Selection of a crystal from crystals that contain lead by its mean nearest-neighbour distance

We search among 12 crystals that contain lead for a crystal with a mean nearest-neighbour distance of 2.82 Å, within 0.04 Å. We calculate the mean nearest-neighbour distance for one candidate at a time with PBEsol in the unnamed code. For every candidate, the mean atomic mass is already known and appears in the table below.

| candidate | mean atomic mass (u) |
|---|---|
| Si4Pb (I-4m2) | 63.9 |
| CdPbS2 (P4/mmm) | 95.9 |
| PbBiSbS3O3 (P1) | 75.8 |
| LaNbPb2S2O4 (Pmm2) | 77.4 |
| CaHf2PbO6 (Imm2) | 70.0 |
| PbS2 (Fd-3m) | 90.4 |
| PbTiO3 (R3m) | 60.6 |
| Ca3In3CdPb (R-3m) | 98.0 |
| Pb2TeS (P4/mmm) | 143.5 |
| Zr2ZnPbS6 (Pmm2) | 64.7 |
| BaTi2PbO6 (Amm2) | 53.6 |
| LaIr3Pb2 (P6/mmm) | 188.3 |

Earlier results for crystals that contain lead show that those with a higher mean atomic mass mostly have a larger mean nearest-neighbour distance, and this guides the choice of candidates.

The search begins with PbBiSbS3O3, which yields 2.24 Å. Since the result is too low, the next candidate has a higher mean atomic mass. Ca3In3CdPb (98.0 u) gives 3.31 Å. A straight line through the last two results puts the target at a mean atomic mass of about 87.8 u. Of the remaining candidates, PbS2 comes closest (90.4 u) and gives 2.67 Å. The value falls short of the target. We therefore choose CdPbS2, whose mean atomic mass is higher at 95.9 u, and obtain 2.83 Å. This crystal fulfils the criterion, which concludes the search.